Picking a crystal from crystals that contain gallium by its density

This page records a search among 11 crystals that contain gallium for a density of 4.82 g/cm³ (tolerance 0.10 g/cm³). Calculations were done one by one with PBE in VASP. I had the mean atomic mass for every candidate beforehand. Here it is:

\begin{tabular}{lr}
\hline
candidate & mean atomic mass (u) \\
\hline
Ga4As3P (I-42m) & 66.83 \\
Al2Ga2Cu7 (P-6m2) & 58.02 \\
YSc9Ga2N12 (C2/m) & 33.38 \\
Al2GaInP4 (Pm) & 45.30 \\
GaIn3Te4 (Cmcm) & 115.57 \\
AlGa3In2AsP5 (P1) & 57.97 \\
Sc2GaBi3 (P-6m2) & 131.10 \\
GaAuTe2 (P4/nmm) & 130.47 \\
GaInCu2Se4 (I-42m) & 78.44 \\
YGa3N4 (Cm) & 44.26 \\
Ga5Sb3AsP (P1) & 81.98 \\
\hline
\end{tabular}

Among crystals that contain gallium, a higher mean atomic mass has mostly gone with a higher density in earlier results, so I let that guide which candidate to try.

1. The first candidate is Sc2GaBi3, and its density comes out as 7.54 g/cm³.
2. Since the result is above the target, I picked Ga4As3P, with a lower mean atomic mass of 66.83 u. Its result is 4.83 g/cm³.

This crystal is the match, and the search is finished after two runs.